# Looking through crystals of space group I4mm for a given maximum zone-centre phonon frequency without LO shift

Goal: a maximum zone-centre phonon frequency without LO shift of 660 cm⁻¹, within 10 cm⁻¹, among 12 crystals of space group I4mm. The maximum zone-centre phonon frequency without LO shift comes from PET-OMat-S calculations in UPET 0.3.1, one candidate at a time. The volume per atom of each candidate is known from earlier calculations and is listed below.

```
candidate,volume per atom (Å³)
CoNiRuSi6,13.8
AlCuRu,13.2
ZrHf2CN2,12.1
Ti2Ta2VN5,10.0
TaNbWC3,11.1
CoPdRuSi6,14.7
NaLiGaH2,13.0
KNaCoF4,15.0
TiWSe5,38.1
SrPtSi3,18.8
CoPtRuSi6,14.8
AlCuPt,13.8
```

For crystals of space group I4mm, those whose volume per atom is larger have mostly had a maximum zone-centre phonon frequency without LO shift that is lower, according to earlier results. That guides which candidate comes next.

1. I start with TiWSe5, which gives 295 cm⁻¹.
2. The value falls short, so I move to SrPtSi3, where the volume per atom is smaller (18.8 Å³). It gives 359 cm⁻¹.
3. Since the value is too low, a smaller volume per atom is needed. Ti2Ta2VN5 has 10.0 Å³ and gives 655 cm⁻¹.

So this is the crystal that fits the target of 660 cm⁻¹. The search ends after three runs.